The aim here is to find the thickness of a film with (010) faces at which the band gap of Ca2PbO4 (Pbam) reaches 3.048 eV, to within 0.020 eV. This was done with calculations using HSE06@PBE in GPAW 26.7.0. The crystal structures had already been relaxed with PBE before these calculations were done. Because the available runs cover just 5, 9.9, 14.9 and 19.8 Å, the question can only be answered to the resolution of these settings.

The search began with a run at 14.9 Å, giving 2.679 eV. This is too low, and one run does not show which way to go, so a second run was made at 19.8 Å. It gives 2.652 eV. Since the last step went the wrong way, a run was made on the other side at 9.9 Å, giving 2.782 eV. Moving in the same direction but further, to 5 Å, gives 3.034 eV. The result at 5 Å, 3.034 eV, meets the target of 3.048 eV, and the search was complete after four runs.